So, for Si3SnC4 (P3m1): which biaxial strain in the (0001) plane brings its volume per atom to 11.20 Å³, to within 0.06 Å³? We'll work it out with GFN1-xTB, using tblite 0.8.0. The runs are limited to -3, -1.5, 0, +1.5 and +3 %, with nothing in between.

At 0 %, the result is 11.75 Å³. So far the result is too high. The physics helps here: stretching a crystal usually gives it more volume. Following that, we pick -3 %, which comes out at 11.20 Å³. This result meets the target within the tolerance, and with two runs made, we're finished.